Dependence of the mean nearest-neighbour distance of SnSeS (Cm) on biaxial strain in the (001) plane

For SnSeS (Cm), the biaxial strain in the (001) plane is sought at which the mean nearest-neighbour distance comes to 2.6775 Å, with a tolerance of 0.0020 Å. The runs are PBE+D3(BJ) calculations performed in CP2K. Only the settings -1.6, -0.8, 0, +0.8 and +1.6 % are accessible to the calculations.

The first run, at 0 %, gives 2.6594 Å. The current value is too low. It is known that stretching a crystal usually moves its atoms apart. The search therefore moves to +1.6 %, which yields 2.6763 Å. This value meets the target of 2.6775 Å within the tolerance, and no further run is needed.